We search 16 crystals that contain silicon for one with a maximum zone-centre phonon frequency without LO shift of 1062.3 cm⁻¹ to within 30.0 cm⁻¹, computing each candidate in turn with PBEsol in the unnamed plane-wave code. Earlier calculations give the mean nearest-neighbour distance of each candidate:

```
candidate	structure	mean nearest-neighbour distance (Å)
Li2La2Si3O10	I4/mmm	1.836
Re2Si	P6_3/mmc	2.517
HfTiSi	P4/nmm	2.670
Si3Sn2Pb3	P3m1	2.732
HfSiSn2O8	Cmmm	1.916
Al3Si5N9O	Pbcm	1.734
NiRuSi2	P4mm	2.331
SiGeO4	P2_1	1.665
Si5C	P-3m1	2.120
ZrSi4GeN8	Pm	1.762
Nb2Si2CN	P4mm	2.053
Si3As3N	P6_3/m	2.015
OsSi	P2_13	2.376
HfNiSi2	Pmn2_1	2.436
SiO2	Pa-3	1.819
Si5Ge7	C2	2.386
```

Guided by earlier results for crystals that contain silicon, in which the maximum zone-centre phonon frequency without LO shift is mostly lower where the mean nearest-neighbour distance is larger, the search proceeds accordingly.

1. First, Nb2Si2CN is calculated, yielding 638.2 cm⁻¹.
2. The result falls short of the target. We turn to SiGeO4, whose mean nearest-neighbour distance is smaller at 1.665 Å, and obtain 1136.4 cm⁻¹.
3. A linear estimate from the last two results places the target near a mean nearest-neighbour distance of 1.723 Å. The closest remaining candidate, Al3Si5N9O at 1.734 Å, yields 1247.8 cm⁻¹.
4. Contrary to the expected trend, Al3Si5N9O moves the result away from the target. The mean nearest-neighbour distance is clearly not the whole story. To lower the result, the search moves to a larger mean nearest-neighbour distance with HfSiSn2O8 (1.916 Å), which gives 795.5 cm⁻¹.
5. Drawing a straight line through the last two results suggests a mean nearest-neighbour distance near 1.809 Å. The nearest remaining candidate is SiO2 (1.819 Å), giving 805.6 cm⁻¹.
6. Too low: the next candidate needs a smaller mean nearest-neighbour distance. ZrSi4GeN8, at 1.762 Å, yields 1057.2 cm⁻¹.

After six runs, this crystal is identified as the one sought.